Among 15 crystals that contain oxygen, a crystal is sought whose density equals 9.07 g/cm³ to within 0.20 g/cm³. Candidates are calculated one after the other with PBEsol in VASP. Prior to the search, the mean atomic mass of each candidate is known. These values are given below.

| candidate | structure | mean atomic mass (u) |
|---|---|---|
| Sr3Ga2O6 | I4/mmm | 45.30 |
| La2YScO6 | P4/mmm | 50.77 |
| MgCo3O4 | Pm | 33.14 |
| Ti3GeO8 | Pm | 28.69 |
| SrZrO3 | Cmcm | 45.37 |
| SrHf2SnO6 | Pmm2 | 65.93 |
| KNaLa2Sn4O12 | I4/mmm | 50.34 |
| NaLaO2 | I4_1/amd | 48.47 |
| LuGaO3 | R-3c | 58.54 |
| MgCuW2O8 | P2 | 48.63 |
| K2Na2Br2O | I4/mmm | 42.85 |
| Bi2O3 | P-42_1c | 93.19 |
| Mg2HfGeO6 | Cm | 39.57 |
| ZrHf3Zn4O12 | R3 | 54.01 |
| WSiO4 | F-43m | 45.99 |

In earlier results for crystals that contain oxygen, the mean atomic mass and the density mostly rise together: a higher mean atomic mass goes with a higher density. This is used to select candidates.

A first calculation for SrZrO3 yields 5.48 g/cm³. With the value too low, SrHf2SnO6 is chosen next for its higher mean atomic mass of 65.93 u. Its result is 7.90 g/cm³. Since the value is too low, a candidate with a higher mean atomic mass follows, namely Bi2O3 with 93.19 u. The calculation gives 9.24 g/cm³. Having reached the target after three runs, the search ends with this crystal.